This entry records a search among 12 crystals that contain fluorine for one with a density of 2.4 g/cm³, within 0.2 g/cm³. Candidates are calculated one after another with PBEsol, using VASP. Each candidate's mean atomic mass is available beforehand and is given in the table.

| candidate | structure | mean atomic mass (u) |
|---|---|---|
| VOF | R-3m | 28.6 |
| NaPF4 | Cmcm | 21.7 |
| BaAuSF | P4/nmm | 96.3 |
| Mg2SnF6 | P-62m | 31.3 |
| Na6Se2ClO8F | Fm-3m | 26.6 |
| Ba2YTaF12 | C222 | 48.3 |
| BaAgSF | P4/nmm | 74.1 |
| NaBrF | I4/mmm | 40.6 |
| Cd2HgF6 | P-3m1 | 59.9 |
| KNaMgF4 | I4mm | 23.2 |
| CsMgF3 | cubic perovskite | 42.8 |
| Li2AgHF2 | P-3m1 | 26.8 |

Among crystals that contain fluorine, a higher mean atomic mass has mostly gone with a higher density in earlier results. The search uses this to pick the next candidate.

First, VOF is calculated: 5.0 g/cm³. Since this lies above the target, the next candidate is NaPF4, with a lower mean atomic mass of 21.7 u. It gives 2.3 g/cm³. This is the crystal being sought, so the search ends here.